### Selecting a crystal with a set elastic constant C44 from crystals of space group P-43m

Goal: an elastic constant C44 of 335.71 GPa, within 1.00 GPa, among 11 crystals of space group P-43m. One candidate per run, calculated with PBE in GPAW. Each candidate's formation energy, as obtained in earlier calculations, is given here.

| candidate | formation energy (eV/atom) |
|---|---|
| Hg4Te3Se | -0.21 |
| Ge3As4 | 0.00 |
| GeC7 | 0.72 |
| Li3NbS4 | -1.18 |
| NaSrIn3P4 | -0.32 |
| Mg4TeSe3 | -1.15 |
| In4As3P | -0.25 |
| Rb4SeS4 | -0.69 |
| NbAg3S4 | -0.51 |
| Cs4SnS4 | -1.00 |
| NaCaIn3P4 | -0.36 |

The choice is guided by earlier results for crystals of space group P-43m: a higher formation energy there mostly comes with a higher elastic constant C44.

1. Hg4Te3Se comes first and gives 18.65 GPa.
2. Too low. A candidate with a higher formation energy is next, GeC7 (0.72 eV/atom), which gives 335.04 GPa.

With this crystal the target 335.71 GPa is met, and the search ends after two runs.